This search finds the biaxial strain in the (001) plane for which the density of Ni7IrSi8 (Cm) equals 6.764 g/cm³ within 0.010 g/cm³. Calculations: PET-OMat-S, UPET. The search is limited to 0, +1, +2 and +3 %. Runs at other settings are not possible.

First run: 0 %, giving 6.896 g/cm³. Because stretching a crystal usually lowers its density, a result that is too high calls for a move toward +1 %. That run gives 6.827 g/cm³. The linear estimate is about +1.9 %. We use +2 %, the nearest setting, and obtain 6.764 g/cm³. This is within the tolerance, so the search ends.